## The band gap of crystals of space group P-43m and a search for a target value

The task is to find, among 11 crystals of space group P-43m, a crystal whose band gap is 2.04 eV to within 0.08 eV. I run WC calculations in Quantum ESPRESSO for one candidate after another. I start from the formation energy of each candidate, known from earlier calculations:

| candidate | formation energy (eV/atom) |
|---|---|
| NaLiZn3Te4 | −0.475 |
| Na2Zn3Te4 | −0.389 |
| SiGeC4N8 | 0.005 |
| ZnHg3Te4 | −0.173 |
| MgZn3Se4 | −0.790 |
| Na2Mg3Te4 | −0.792 |
| Ga3InSb4 | −0.098 |
| Ta3SiGe4 | 0.888 |
| MgHg3Te4 | −0.280 |
| SiGe4Sn3 | 0.054 |
| Na2Cd3Te4 | −0.491 |

Earlier results for crystals of space group P-43m show that those with a higher formation energy mostly have a smaller band gap. I use this to guide my choice.

1. My first calculation is for MgZn3Se4, and it gives 1.42 eV.
2. Since the value is too low, I choose a crystal with a lower formation energy, namely Na2Mg3Te4 at −0.792 eV/atom. Its result is 2.05 eV.

With this crystal I have found the one with 2.04 eV, after two runs in all.